### Adjusting pressure to reach a specified mean nearest-neighbour distance in Fe (I4/mmm)

At which pressure does the mean nearest-neighbour distance of Fe (I4/mmm) reach 2.4088 Å, within 0.0009 Å? Calculations with PBE in VASP are used to find it. No settings other than 0, 1.5, 3 and 6 GPa can be run.

A first calculation at 1.5 GPa yields 2.4133 Å. Because pressure usually brings the atoms closer together, a value that is too high calls for a move toward 3 GPa. That run gives 2.4087 Å. This meets the target: 3 GPa gives 2.4087 Å. For exactly 2.4088 Å, interpolation between the runs gives about 2.97 GPa.